Target: shear modulus of InP (zinc blende) equal to 33.66 GPa, tolerance 0.60 GPa. Variable: share of In replaced by Al. Method: PET-OMAD-S. Program: UPET. Runs are available only at the following settings: 0, 25, 50, 75 and 100 %.

At 75 %, the calculated value is 37.51 GPa. The value is too high, and the direction of change is not yet known. A second run at 50 % gives 34.01 GPa. The result agrees with the target of 33.66 GPa within the tolerance. The search is complete after two runs.